The aim is to establish, by PBE calculations in Quantum ESPRESSO 7.5, the biaxial strain in the (001) plane at which the mean nearest-neighbour distance of Fe2Co2N (P4/mmm) equals 2.019 Å to within 0.001 Å. Only the settings -1.6, -0.8, 0, +0.8 and +1.6 % are available for calculation.

We began at 0 %, which gives 2.022 Å.

The result stands too high, and stretching a crystal usually moves its atoms apart. On that basis −0.8 % is chosen next and gives 2.019 Å. This is within tolerance of the target, so the search ends after two runs.